# Selection of a crystal with a given maximum zone-centre phonon frequency without LO shift from crystals of space group C222 that contain oxygen

The question is which of 8 crystals of space group C222 that contain oxygen has a maximum zone-centre phonon frequency without LO shift of 749 cm⁻¹, within 10 cm⁻¹. The maximum zone-centre phonon frequency without LO shift is calculated for one candidate at a time with SevenNet-0 in SevenNet 0.13.0.

From earlier calculations, the following values of mean nearest-neighbour distance are available for the candidates:

| candidate | mean nearest-neighbour distance (Å) |
|---|---|
| Ti3WO8 | 1.96 |
| ZrHfGe2O8 | 1.95 |
| Ti3TaO8 | 1.97 |
| Ti3NbO8 | 1.97 |
| Ge2SnO6 | 1.77 |
| Ti3VO8 | 1.94 |
| TiSi2O6 | 1.65 |
| Hf2GeO6 | 1.84 |

For crystals of space group C222 that contain oxygen, earlier results indicate that the maximum zone-centre phonon frequency without LO shift is mostly lower when the mean nearest-neighbour distance is larger. This trend was applied when selecting candidates.

1. A first calculation for Ti3NbO8 yields 664 cm⁻¹.
2. Since the value is too low, a smaller mean nearest-neighbour distance is looked for. Ti3VO8 (1.94 Å) is chosen and gives 753 cm⁻¹.

Since the result lies within the tolerance of the target, the search among the crystals is ended here, after two runs.